## Which of the films with (010) faces has the wanted ionisation energy

Which of 11 films with (010) faces has an ionisation energy of 5.1 eV, within 0.1 eV? To find out, I calculated the ionisation energy with PBEsol in Quantum ESPRESSO for one candidate after another. For reference, this table shows the band gap of each candidate from earlier calculations.

| candidate | crystal structure | film | band gap (eV) |
|---|---|---|---|
| Zn2SiO4(010) | Pbam | 9.4 Å | 2.1 |
| K3Na2Cl5(010) | Immm | 9.1 Å | 5.0 |
| Al3Ga2P4N(010) | Cm | 5.6 Å | 0.6 |
| AlIn2Sb2P(010) | Cm | 4.4 Å | 1.4 |
| Si5Ge(010) | Imm2 | 17.4 Å, H-capped | 0.7 |
| CaH2(010) | Pnma | 5.3 Å | 3.1 |
| Sr2Si(010) | Pnma | 10.2 Å | 0.2 |
| ZrHfO4(010) | P2_1/c | 7.3 Å | 3.7 |
| MgZnO2(010) | Cm | 8.2 Å | 2.1 |
| Ga3InSbAs3(010) | Cm | 4.2 Å | 1.4 |
| AlIn2SbP2(010) | Imm2 | 4.2 Å | 0.9 |

I chose candidates using a trend from earlier results for films with (010) faces. Within this group, a larger band gap is mostly accompanied by a higher ionisation energy. For the first candidate, Si5Ge(010), I obtained 4.5 eV. To bring the value up, I turned to a crystal with a larger band gap. That was AlIn2Sb2P(010), at 1.4 eV, which gave 5.1 eV. This crystal is the one I was looking for, so the search ends here.